# Data on Al (fcc): volume per atom versus share of Al replaced by Ag

Calculations with PBE in VASP 6.6.1 were used to determine at which share of Al replaced by Ag the volume per atom of Al (fcc) comes to 17.061 Å³, within 0.030 Å³. Runs are available at 0, 25, 50, 75 and 100 % and at no other settings, which means the setting in question can only be one of these.

At 0 %, the first value obtained is 16.511 Å³. With the first run placed at an extreme setting and its result too low, the remaining choices all lay on one side of it. The search therefore continued with 50 %, and the result there was 17.001 Å³.

The result moved toward the target without reaching it, so the search goes on to 100 %, where the value is 17.836 Å³. The runs at 50 % and 100 % fall on either side of the target, and a run at 75 %, between them, gives 17.137 Å³. The search ended without a setting inside the tolerance. Between the neighbouring settings 50 % and 75 %, the results bracket 17.061 Å³, yet both miss it by too much. The closest is 50 % with 17.001 Å³, while linear interpolation places the target near 61 %.